The target is a volume per atom of 7.87 Å³ for LiH (rock salt), to within 0.01 Å³. The setting varied is strain along [111] under uniaxial stress, and each run uses PBE in Quantum ESPRESSO 7.5. Calculations are available only at the following settings: -2, -1, 0, +1 and +2 %.

At 0 %, the starting point, the result is 8.01 Å³. Given that stretching a crystal usually gives it more volume, and that the present result is too high, the search continues with −1 %. The value there is 7.94 Å³. The last two runs, joined by a straight line, point to roughly −2.0 %. −2 % is the closest setting available and yields 7.87 Å³. That result meets the target of 7.87 Å³ within the tolerance, so no further runs are needed.